## Screening crystals of space group P4/mmm by maximum zone-centre phonon frequency without LO shift

This search asks which of 14 crystals of space group P4/mmm has a maximum zone-centre phonon frequency without LO shift of 564.0 cm⁻¹ to within 10.0 cm⁻¹. Candidates are calculated one by one with SevenNet-l3i5, using SevenNet 0.13.0. For guidance, the table below gives the known mean atomic mass of each candidate.

```
candidate,mean atomic mass (u)
NaLaZr2O6,44.03
Ba2LuAg3O6,72.44
Mg2SnPF3,36.47
Co5Si3Ge2,52.42
ZrHf2Pb3O9,80.92
LaTi2BiO6,53.96
Ti2SnPbO6,51.76
TiGe3O6,36.18
NaAu2N,107.73
RbLaHf2S6,77.37
Ca2ScNbO6,31.40
Sr2LiAuO4,55.39
NaNb4O5F,44.87
KScZr2O6,36.25
```

For crystals of space group P4/mmm, earlier results suggest that as the mean atomic mass rises, the maximum zone-centre phonon frequency without LO shift tends to fall. That helps in choosing which candidate to try. The first candidate is NaLaZr2O6, and its maximum zone-centre phonon frequency without LO shift comes out as 738.8 cm⁻¹. We need a lower value, so we choose RbLaHf2S6 with its higher mean atomic mass of 77.37 u. It gives 445.3 cm⁻¹. A straight line through the last two results puts the target at a mean atomic mass of about 63.89 u. Of the crystals left, Sr2LiAuO4 comes nearest, at 55.39 u, and gives 570.7 cm⁻¹. This crystal is the one we were looking for.